We search for the biaxial strain in the (0001) plane that sets the in-plane stress of Si3N4 (P6_3/m) to -3.0 GPa within 0.6 GPa. Each run uses PBEsol in Quantum ESPRESSO. Calculations are available only at -1, -0.5, +0.5 and +1 %.

At +0.5 %, the first calculation yields 2.7 GPa. The current result is too high. It is known that more stretching needs more tensile stress. This points to -0.5 %, which yields -2.8 GPa. The target is met at -0.5 %, with -2.8 GPa. The search used two runs in total.